There are 11 crystals that contain titanium to choose from. We want a bulk modulus of 127.88 GPa, with a tolerance of 5.00 GPa. The unnamed code computes one candidate at a time with PBE. The volumes per atom below are taken from earlier calculations, one per candidate.

| candidate | structure | volume per atom (Å³) |
|---|---|---|
| TiNb | Cmmm | 17.6 |
| TiSnO4 | I-4m2 | 13.0 |
| TiN | rock salt | 9.6 |
| HfTiSi2Ge2 | F222 | 16.2 |
| LiLaZrTiO6 | P2/m | 12.7 |
| Ti2MnRu | P4/mmm | 14.0 |
| Ti2NiRuSi2 | P2_1/m | 13.9 |
| TiTaSi2Ge2 | F222 | 15.3 |
| ZrTi2Pb3O9 | Cmm2 | 14.3 |
| SrTiO3 | cubic perovskite | 12.2 |
| Li2TiAl | Heusler | 14.9 |

For crystals that contain titanium, volumes per atom and bulk moduli mostly move in opposite directions in earlier results. So a larger volume per atom points to a lower bulk modulus. The choice follows this rule.

LiLaZrTiO6 is calculated first. Its bulk modulus is 154.58 GPa. The result lies above the target. So we move to a larger volume per atom. Ti2NiRuSi2, with 13.9 Å³, gives 181.20 GPa. Ti2NiRuSi2 did not behave as expected. Its value moved away from the target. The volume per atom alone does not decide the result. We continue. Since the value is above the target, a candidate with a larger volume per atom follows: HfTiSi2Ge2, at 16.2 Å³. Result: 124.63 GPa. That is the crystal we wanted. The search took three runs.